The question is which pressure gives Tl2GeF6 (P-3m1) a band gap of 4.1 eV, with a tolerance of 0.1 eV. PBEsol calculations in the unnamed plane-wave code settle it. Only the settings -1, 0, 7 and 15 GPa are available for calculation, and no values in between can be run.

The first run, at 0 GPa, gives 4.7 eV.

That lies above the target. To find the direction, a second run is made at 7 GPa, and it gives 4.3 eV.

Right direction, too small a step. The next run, at 15 GPa, gives 4.0 eV.

That result is within the tolerance, and the search stops after three runs.

Between the runs, interpolation puts exactly 4.1 eV at about 12.33 GPa.